At which share of Se replaced by Sb does the maximum gap near the Fermi level of GeSeS (Cc) come to 0.387 eV, within 0.050 eV? We answer this with PBE runs in GPAW. The structures come from an earlier relaxation with PBEsol, a different method from the one used here. The setup allows runs at 0, 8.33, 12.5 and 25 % and at no other settings.

We begin with 8.33 %, which yields 0.545 eV. Too high so far, and the direction is unclear from a single run. We add a run at 25 %: 0.238 eV. From the last two runs a straight line gives roughly 16.9 %. We take 12.5 % as the nearest setting. Result: 0.362 eV. That is within the tolerance. The search takes three runs in total.